The question here is at which biaxial strain in the (001) plane the in-plane stress of FeNi (P4/mmm) reaches -2.2 GPa, within 0.4 GPa. We answer it with PBEsol calculations in VASP. The available settings are limited to -1.5, -0.75, +0.75 and +1.5 %.

At +0.75 %, the first calculation yields 2.1 GPa. Our current value is too high, and more stretching needs more tensile stress. The search therefore moves to -0.75 %, which gives -2.0 GPa. The result is close enough to the target, so we are done after two runs.